Looking for the pressure that puts the volume per atom of LuNbO4 (P-4m2) at 11.04 Å³ to within 0.04 Å³, using MACE-MPA-0 calculations in MACE 0.3.16. The available settings are limited to 0, 4, 8, 12 and 16 GPa, and the answer must be sought among these.

We started at 0 GPa and got 11.28 Å³. With the value too high and knowing that pressure lowers the volume per atom, we step over to 4 GPa. That run gives 11.05 Å³. Good enough. At 4 GPa the result is 11.05 Å³, so we stop here after two runs.